The search varies the biaxial strain in its plane until the film height of Sb2Te2Se (single layer) matches 7.062 Å within 0.008 Å, using LDA in CP2K 2026.2. Runs are possible at 0, +0.75, +1.5 and +2.25 % only.

The search begins at 0 %, which yields 7.214 Å. The first result, from a setting at the end of the range, lies above the target. The remaining settings all lie on one side, and the search picks +1.5 % from them. This run returns 7.110 Å.

A linear estimate from the last two runs puts the target near +2.19 %. The run at +2.25 %, the closest setting available, gives 7.058 Å. The value falls within the tolerance of the target, which ends the search.